### Searching among crystals that contain copper for a chosen maximum zone-centre phonon frequency without LO shift

Among 10 crystals that contain copper, I looked for one with a maximum zone-centre phonon frequency without LO shift of 370.89 cm⁻¹ within 20.00 cm⁻¹, calculating the maximum zone-centre phonon frequency without LO shift with SevenNet-l3i5 in SevenNet 0.13.0 for one candidate at a time.

For all candidates the mean atomic mass is available beforehand. I list it in the following table.

```
candidate,structure,mean atomic mass (u)
Cu2H3BrO3,R-3m,29
Sr2NiCuSb2,P-6m2,90
MnAlCoCu,P4mm,51
MgScCu2,Heusler,49
Cu3Pt,Cu3Au type,96
Al2CuAgO4,P-6m2,36
CuSbF4,Cmmm,44
YGaCu2S4,I-4,52
ZnCuO2,P4/mmm,40
CoCu2,I4/mmm,62
```

Among crystals that contain copper, a higher mean atomic mass has in earlier calculations mostly gone together with a lower maximum zone-centre phonon frequency without LO shift, and I relied on this to choose the next candidate. I began with Cu2H3BrO3 and found a maximum zone-centre phonon frequency without LO shift of 3301.41 cm⁻¹. With the result too high, I selected Sr2NiCuSb2, which has a higher mean atomic mass of 90 u. It yielded 168.44 cm⁻¹. The result lies below the target, which calls for a lower mean atomic mass. I took CoCu2, at 62 u, and its calculation gave 307.89 cm⁻¹. A linear estimate from the last two results places the target near a mean atomic mass of 49 u. The nearest remaining candidate is MgScCu2, with 49 u, which gave 249.07 cm⁻¹. With MgScCu2, the value went the wrong way, despite the rule of thumb. I conclude that the mean atomic mass is not all that counts, and I continued with the remaining candidates. With the result too low, I selected CuSbF4, which has a lower mean atomic mass of 44 u. It yielded 370.51 cm⁻¹. This crystal is therefore the one I was looking for.